### Finding the biaxial strain in the (010) plane at which Al3Ga3AsN5 (Cm) reaches a given strain normal to the plane

The problem is to find the biaxial strain in the (010) plane at which the strain normal to the plane of Al3Ga3AsN5 (Cm) reaches 1.720 %, within 0.100 %. Calculations with PET-OMat-S in UPET 0.3.1 are used to answer it. Only the settings -2, -1, +1 and +2 % may be used for runs. Intermediate values are not accessible.

Starting at +2 %, we obtain −1.136 %. As the value found so far is too low and a crystal that is stretched in a plane usually gets thinner across it, the search continues with −1 %. The result at this setting is 0.741 %. A linear estimate from the last two results places the target near −2.6 %. We therefore run at −2 %, the nearest setting available, and obtain 1.683 %. The result therefore meets the target within the tolerance. In total, three runs were needed.